The aim is to find, among 8 crystals that contain iron, one with a net spin moment per atom of 0.622 μB to within 0.060 μB. Each candidate was calculated in turn with RPBE in SIESTA. The crystal structures had been relaxed beforehand with PBE. Previous calculations provide the density of states near the Fermi level for every candidate, listed below.

| candidate | structure | DOS within 0.2 eV of the Fermi level (states/eV per atom) |
|---|---|---|
| FeCo2Pt2 | I4/mmm | 0.87 |
| FePt | P4/mmm | 0.66 |
| Fe2CoNi | R3m | 1.09 |
| La2AlFeO6 | P4/mmm | 0.32 |
| Sc2FeNiO6 | R3 | 0.41 |
| FeNiC2O6 | R-3 | 0.46 |
| Fe3Co2Ni | Cmmm | 0.93 |
| FeNiSi2O6 | R-3 | 0.48 |

For crystals that contain iron, earlier results show that a higher density of states near the Fermi level mostly goes with a larger net spin moment per atom. The choice of candidate follows this.

1. The search starts with La2AlFeO6, giving 0.298 μB.
2. The result is below the target, so we moved to FeNiC2O6, whose density of states near the Fermi level is higher at 0.46 states/eV per atom. It gives 0.600 μB.

So this is the one, and the search is complete after two runs.